Target lattice parameter a of W3Mo (Cmmm) by varying the share of W replaced by Zr

Question: which share of W replaced by Zr gives W3Mo (Cmmm) a lattice parameter a of 3.179 Å, to within 0.001 Å? Runs with LAMMPS at the EAM level settle it. The calculations are limited to 0, 4.17, 8.33 and 16.67 %.

First result: 3.173 Å, at 4.17 %. That is too low, and one run does not show which way to go, so a second run follows at 16.67 %. It gives 3.194 Å. From a straight line through the last two runs, the estimate is 7.7 %. The run at 8.33 %, nearest to it, gives 3.179 Å. The target, 3.179 Å, is met within tolerance, and the search ends.